**Finding a crystal with the right band gap among crystals that contain oxygen**

Using PBE in VASP, we calculate the band gap of one candidate at a time, looking among 10 crystals that contain oxygen for one that gives 3.533 eV within 0.100 eV.

Here is the formation energy for each candidate, as found in earlier calculations.

| candidate | structure | formation energy (eV/atom) |
|---|---|---|
| InFeO3 | R32 | -1.34 |
| Sr2CaHf2O7 | I4mm | -3.26 |
| CaZrHfPbO6 | R3m | -2.90 |
| MnFeS2O8 | Amm2 | -1.34 |
| Li4NbSbO6 | C2 | -2.06 |
| Mg2TiSnO6 | P4/mmm | -1.98 |
| BaZr2SnO6 | Cmcm | -2.87 |
| ZnNiO2 | R-3m | -0.94 |
| Zn2AlGa2InO8 | Cm | -1.87 |
| Sr2PdO3 | Immm | -2.07 |

A useful pattern from earlier results: among crystals that contain oxygen, a higher formation energy mostly comes with a smaller band gap. We will use this as a guide.

First up is InFeO3, for which we obtain 0.828 eV.

We are below the target, so we go to CaZrHfPbO6, whose formation energy of -2.90 eV/atom is lower. This gives 3.585 eV.

This crystal matches the target closely enough, and the search is complete.